Calculations with PBE+D3(BJ) in Quantum ESPRESSO were used to find at which thickness of a film with (11-20) faces the minimum direct gap of Al2PN (P3m1) came to 0.99 eV, within 0.03 eV. Relaxed structures were taken from prior r2SCAN calculations. The settings open to the runs were limited to 5.2, 7, 8.7 and 10.5 Å.

At 8.7 Å, the first result was 1.12 eV. The value was above the target. With only one run the direction was unknown, so a second run followed at 5.2 Å, giving 1.61 eV. The last step went the wrong way, so the next run was at 10.5 Å, on the other side. It gave 0.98 eV. This met the target within the tolerance. In all, three runs were made.

The table below lists all runs described above, in the order in which they were made.

```
thickness (Å)	minimum direct gap (eV)
8.7	1.12
5.2	1.61
10.5	0.98
```